## Screening crystals that contain chlorine for a crystal with a given elastic constant C11

We search among 9 crystals that contain chlorine for a crystal with an elastic constant C11 of 74.1 GPa, within 3.0 GPa. We calculate the elastic constant C11 for one candidate at a time with PET-OMAD-S+D3(BJ) in UPET.

The table below gives the formation energy of every candidate from earlier calculations.

```
candidate            formation energy (eV/atom)
Zn2NCl (R3m)                            −0.3429
KAuCl4 (I4/mcm)                         −0.9863
CuCl (zinc blende)                      −0.3772
Ca2BrCl3 (P-6m2)                        −2.2813
CsRbSn2Cl6 (P4/mmm)                     −1.5436
Zn2PCl (P3m1)                           −0.3697
NaLiCl2 (P4/mmm)                        −1.9245
Cs2Sn2Br3Cl3 (P4mm)                     −1.5145
Mg4AsCl5 (P-62m)                        −1.4973
```

We select candidates using earlier results for crystals that contain chlorine, in which a higher formation energy mostly accompanies a higher elastic constant C11. For Mg4AsCl5, the first candidate, the calculation gives 50.9 GPa. This is too low, so we turn to a crystal with a higher formation energy: CuCl, with a formation energy of −0.3772 eV/atom, gives 74.7 GPa. This crystal fulfils the criterion, which concludes the search.